This memo records a search among 13 crystals of three elements for a minimum direct gap of 5.04 eV within 0.20 eV, calculating one candidate at a time with G0W0@PBE in VASP. The geometries used here come from an earlier relaxation with LDA.

The table below gives the mean atomic mass of every candidate, which is known beforehand.

| candidate | mean atomic mass (u) |
|---|---|
| TiBr2O (P4/mmm) | 55.9 |
| YGaN2 (P3m1) | 46.7 |
| SnPbO3 (cubic perovskite) | 74.8 |
| Ge2TeS (Cm) | 76.2 |
| GaAlN2 (P3m1) | 31.2 |
| Hf3SnO8 (Pmm2) | 65.2 |
| MgZnO2 (P4/mmm) | 30.4 |
| AlTlSe2 (I4/mcm) | 97.3 |
| SrZrO3 (Amm2) | 45.4 |
| In3AsP2 (Imm2) | 80.2 |
| TaSbO5 (Pm) | 54.7 |
| MgZnO2 (R-3m) | 30.4 |
| MgSnO3 (R-3) | 38.2 |

The choice of candidate follows a trend seen in earlier results for crystals of three elements. There, a higher mean atomic mass mostly comes with a smaller minimum direct gap.

SnPbO3 is calculated first. Its minimum direct gap is 4.26 eV. Since the value falls short of the target, Hf3SnO8 is chosen next for its lower mean atomic mass of 65.2 u. Result: 4.41 eV. The result is below the target, so the next candidate has a lower mean atomic mass: TiBr2O, at 55.9 u. It gives 2.20 eV. Against the rule of thumb, TiBr2O moved the result away from the target. The mean atomic mass does not determine the outcome alone. The search goes on. To raise the value, a crystal with a lower mean atomic mass is taken: MgZnO2 (P4/mmm), at 30.4 u. Its result is 4.98 eV. This crystal satisfies the requirement, so no further candidates are checked. Total: four runs.